The aim was to find, among 10 crystals of space group P4/mmm, a crystal whose Young's modulus is 145.49 GPa to within 6.00 GPa. Each candidate was calculated separately using MACE-MPA-0 in MACE 0.3.16.

Listed here is the mean nearest-neighbour distance of each candidate, as obtained in earlier calculations.

| candidate | mean nearest-neighbour distance (Å) |
|---|---|
| Fe3Co2Ni | 2.47 |
| SrNbAl2O6 | 1.99 |
| Cr6IrRuN2 | 2.05 |
| TiCrN2 | 2.05 |
| AlNi | 2.50 |
| NbCo2Ru | 2.64 |
| Zr2CuOs | 2.84 |
| Al4CuRh | 2.53 |
| ZrVAl6 | 2.75 |
| Sr2TaInO6 | 2.17 |

Among crystals of space group P4/mmm, a larger mean nearest-neighbour distance has generally gone together with a lower Young's modulus in earlier results. The selection here is guided accordingly.

1. Starting with Sr2TaInO6, the result is 189.88 GPa.
2. The value is too high. Moving to a larger mean nearest-neighbour distance, the next candidate was Fe3Co2Ni, with 2.47 Å, and it gave 210.12 GPa.
3. Contrary to the expected trend, Fe3Co2Ni took the result further from the target. The mean nearest-neighbour distance alone does not decide the outcome. Since the result is above the target, I chose a crystal with a larger mean nearest-neighbour distance, namely Zr2CuOs (2.84 Å), which gave 141.34 GPa.

That matches the target of 145.49 GPa, so this crystal is the one looked for.